Search over biaxial strain in the (0001) plane for a chosen strain normal to the plane of CoBiO3 (R3c)

This section searches for the biaxial strain in the (0001) plane at which CoBiO3 (R3c) has a strain normal to the plane of 1.2 %, within 0.2 %. The runs use PBEsol in VASP. The data set covers -2, -1, +1 and +2 % and no intermediate settings.

Starting at −2 % gives a value of 2.3 %. It is known that a crystal that is stretched in a plane usually gets thinner across it. With the current value too high, the next setting is −1 %, and it gives 1.1 %. Since this lies within the tolerance of the target, no further runs are needed.